The aim was to find the strain along [001] under uniaxial stress at which the density of Y3Si6N11 (P4bm) reached 4.067 g/cm³, within 0.006 g/cm³. This was done with PBE calculations in VASP 6.6.1. Only the settings -2, -1, 0, +1 and +2 % were available for the runs.

The first value obtained, at 0 %, was 4.036 g/cm³. The result up to this point had been too low. As stretching a crystal usually lowers its density, −2 % lay on the side that should correct this, and it gave 4.095 g/cm³. A straight line through the last two runs reached the target at about −1.1 %. The nearest available setting was −1 %, which gave 4.066 g/cm³. The result lay within the tolerance of the target, so the search for 4.067 g/cm³ was complete after three runs.